**Tuning the minimum direct gap of H5SeC9ClO (P-1) by pressure**

The target is a minimum direct gap of 1.291 eV for H5SeC9ClO (P-1), with a tolerance of 0.010 eV. The setting varied is the pressure. Each run uses r2SCAN+D3(BJ) in VASP. The set of possible settings was limited to 0, 1, 2 and 4 GPa.

The starting point is 4 GPa. It gives 1.078 eV. Since the first setting lies at one end of the range, a result that is too low leaves only one side open. The search moves to 2 GPa. This run gives 1.160 eV. A straight line through the last two runs reaches the target at about −1.2 GPa. The nearest available setting is 0 GPa. It gives 1.294 eV. The search stops here. The setting 0 GPa yields 1.294 eV, meeting the target after three runs.